Question: which of 13 crystals that contain magnesium reaches a longitudinal speed of sound of 6.624 km/s, within 0.200 km/s? I answer it one calculation at a time, with PBEsol in VASP. The mean atomic mass is known in advance for all candidates:

```
candidate,mean atomic mass (u)
SrMg2InGe (I4mm),65
SrMg3O4 (Pm-3m),28
Mg3SiGe2P3N3 (P31m),32
MgCd2Te3 (I-4m2),105
MgZnTe2O8 (P2),39
Mg2SiSnN4 (I-4),31
MgZnCd2Te4 (P-4m2),103
Mg2TeSe (P-4m2),64
CaMg2Bi2 (P-3m1),101
MgTe (rock salt),76
MgZn3Se4 (P-43m),67
MgZnCdTe3 (P6_3mc),97
MgCd3Te4 (Cm),109
```

Earlier results for crystals that contain magnesium show that those with a higher mean atomic mass mostly have a lower longitudinal speed of sound. I use this to choose candidates.

MgZn3Se4 comes first. It gives 4.397 km/s.

Too low a result was obtained, and the next candidate, SrMg3O4, was picked for its lower mean atomic mass of 28 u. Its result is 7.957 km/s.

A straight line through the last two results puts the target at a mean atomic mass of about 43 u. Of those left, MgZnTe2O8 comes nearest, at 39 u. It gives 6.285 km/s.

The last two results, joined by a straight line, point to a mean atomic mass of about 37 u. I pick Mg3SiGe2P3N3, at 32 u, and get 6.611 km/s.

That is the crystal sought. I needed four runs to find it.